Biaxial strain in the (0001) plane and the strain normal to the plane of Cd4Te2SeS (P3m1)

At which biaxial strain in the (0001) plane does the strain normal to the plane of Cd4Te2SeS (P3m1) reach 0.53 %, within 0.10 %? MACE-MPA-0 calculations in MACE are used to find out. Runs are available only at -1.5, -0.75, +0.75 and +1.5 %.

The first run, at -1.5 %, gives 1.12 %.

The last result is too high. Given that a crystal that is stretched in a plane usually gets thinner across it, the search continues with -0.75 %. The result there is 0.56 %.

The result matches the target of 0.53 % within the tolerance, so the search stops after two runs.